This section determines the pressure at which the band gap of Li2Te (antifluorite) reaches 3.539 eV, within 0.010 eV. The question is answered by calculations with G0W0@PBE in VASP 6.6.1. The crystal structures used in these calculations had previously been relaxed with PBEsol. The set of permitted settings comprises 0, 1.5, 3 and 4.5 GPa and nothing beyond these.

The first run, at 0 GPa, gives 3.624 eV.

Because the initial run employed an extreme setting and its result exceeded the target, the search can continue in one direction only. The setting 1.5 GPa is taken next and yields 3.543 eV.

The value falls within the accepted tolerance, which brings the search to an end after two runs.